For Cu2ZnSnS4 (I-4), which biaxial strain in the plane normal to [001] gives a shortest interatomic distance of 2.293 Å? Within 0.002 Å is close enough. Calculations with r2SCAN in the unnamed plane-wave code will tell. The available settings are -1.12, 0, +0.88, +1.23 and +4.26 %. No others can be run.

At 0 %, the starting point, the value is 2.299 Å. So far the value is too high. Since stretching a crystal usually moves its atoms apart, the search moves to −1.12 %. The result is 2.292 Å. The target is met, so the search finishes.